# Going through crystals that contain zirconium to match a shear modulus

Which of 10 crystals that contain zirconium has a shear modulus of 18 GPa, within 3 GPa? To find out, we run SevenNet-0+D3(BJ) calculations in SevenNet 0.13.0, one candidate per run. We can write down the volume per atom for each candidate, since earlier calculations already give it:

```
candidate          volume per atom (Å³)
LaY3Zr4O14 (R-3m)                13.599
Sc4Zr2TiO12 (R-3)                11.628
Zr3Hf2O10 (R-3m)                 11.004
Sr2ZrTiO6 (Amm2)                 13.542
Zr3HfO8 (C2/c)                   11.354
CaZrI2O2 (P4mm)                  21.660
Zr2HfSiO8 (Immm)                 11.620
Zr2TiVS8 (P-3m1)                 19.391
ZrHfI8 (P2)                      38.299
ZrHfCl8 (P2)                     26.745
```

We can lean on earlier results here. For crystals that contain zirconium, a larger volume per atom mostly comes with a lower shear modulus. First up is LaY3Zr4O14, at 79 GPa. The value is too high. A crystal with a larger volume per atom is taken next, ZrHfCl8 (26.745 Å³), and gives 6 GPa. Taking a straight line through the last two results, the target lands at a volume per atom near 24.584 Å³, so we try CaZrI2O2, at 21.660 Å³, and get 24 GPa. So this is where the search ends up after three runs. From the results so far and the rule we used to steer it, the crystal we want should have a volume per atom between 21.660 Å³ and 26.745 Å³, with 18 GPa as the goal. None of the candidates we haven't tried yet falls inside that range. The closest result was for CaZrI2O2, at 24 GPa.